Among 16 crystals of three elements, I looked for one with a density of 10.9 g/cm³, give or take 0.3 g/cm³. Each candidate was calculated separately with PBEsol in VASP. For each candidate, the mean atomic mass is already available:

```
candidate     structure  mean atomic mass (u)
ZnSnO2               Pm                    54
Zn2SiO4           I-42d                    32
AlGa2Sb3          I-4m2                    89
In2SbN             P3m1                    91
IrAsSe            P2_13                   115
Li2FeSe3         Cmc2_1                    51
ZrPtP2           P4/nmm                    87
Mn12AlGa3         Im-3m                    56
GaCu3O3             R32                    44
MgPt3O6            Cmmm                    71
GaB3Sb4            Amm2                    74
CoNiB2           Pmn2_1                    35
Ca2AgGe            Amm2                    65
Ta4CoNi          P4/mmm                   140
AlSbP2             P3m1                    53
TiPdSn     half-Heusler                    91
```

What helps here is that, in earlier results for crystals of three elements, a higher mean atomic mass has mostly come with a higher density. So the mean atomic mass can guide which one to check.

Ca2AgGe comes first, at 4.4 g/cm³.

Since the result is below the target, I picked a crystal with a higher mean atomic mass, Ta4CoNi with 140 u, and got 13.8 g/cm³.

A straight line through the last two results puts the target at a mean atomic mass of about 117 u. Of the candidates left, IrAsSe is closest (115 u), and it gives 10.9 g/cm³.

It's within the tolerance, so this is the one. Total: three runs.